This section records a search for the biaxial strain in the (010) plane at which the volume per atom of WMo3Te2S6 (Imm2) equals 20.6 Å³ to within 0.1 Å³. All runs used rev-vdW-DF2 in Quantum ESPRESSO 7.5. I can only run the calculation at the following settings: -3, -1.5, 0, +1.5 and +3 %.

A first calculation at 0 % gives 20.1 Å³.

So far the value is too low. Since stretching a crystal usually gives it more volume, I moved to +3 %, which gives 21.0 Å³.

A straight line through the two latest runs points to about +1.7 %. The nearest available setting is +1.5 %, where I obtained 20.6 Å³.

The result meets the target of 20.6 Å³ within the tolerance, so the search ends after three runs.